Searching crystals that contain tin for a target minimum direct gap

Search among 15 crystals that contain tin for a minimum direct gap of 3.4 eV within 0.1 eV, calculating one candidate at a time with PBEsol in FLEUR. Before these runs, each structure was relaxed with HSE06.

Known mean atomic mass of the candidates:

| candidate | mean atomic mass (u) |
|---|---|
| BaSnO3 (R-3) | 61 |
| Ba2Sn3O8 (C2/m) | 58 |
| SiGe2SnO8 (Immm) | 35 |
| Be2GeSnAs4 (I-4) | 64 |
| ScTaSn2O6 (Fm-3m) | 56 |
| ZnSnP2 (I-42d) | 62 |
| SnS2 (Fd-3m) | 61 |
| Sr2SnO4 (I4/mmm) | 51 |
| Mg2SiSnAs4 (I-4) | 62 |
| CaSn2PbO6 (P4/mmm) | 58 |
| BaCaSn2O6 (P4/mmm) | 51 |
| SiSn (P6_3mc) | 73 |
| Li2SnTe3 (Imm2) | 86 |
| Cd2SiSnP4 (I-4) | 62 |
| Ca2SnO4 (I4/mmm) | 38 |

Earlier results for crystals that contain tin show that those with a higher mean atomic mass mostly have a smaller minimum direct gap. This guides the choice. Start with Ba2Sn3O8. Its minimum direct gap is 2.8 eV. The result is too low, so Sr2SnO4 follows, its mean atomic mass lower at 51 u. Result 3.2 eV. The value lies below the target, and a candidate with a lower mean atomic mass is taken: Ca2SnO4 (38 u), which gives 3.4 eV. This is the crystal sought, found after three runs.